Tuning the minimum direct gap of InAlN2 (R3m) by strain along [0001] under uniaxial stress

Sought: the strain along [0001] under uniaxial stress at which InAlN2 (R3m) has a minimum direct gap of 0.47 eV, within 0.01 eV. Calculated with PBE+D3 in CP2K 2026.2. No settings other than -1.6, -0.8, 0, +0.8 and +1.6 % are available for runs.

The search starts at 0 %, with a result of 0.53 eV. Too high, with no direction known from one run. A second run at -0.8 % yields 0.59 eV. The last two runs, joined by a straight line, put the target at about +0.80 %. The run at +0.8 %, nearest available, gives 0.47 eV. This meets the target within the tolerance. The search ends after three runs.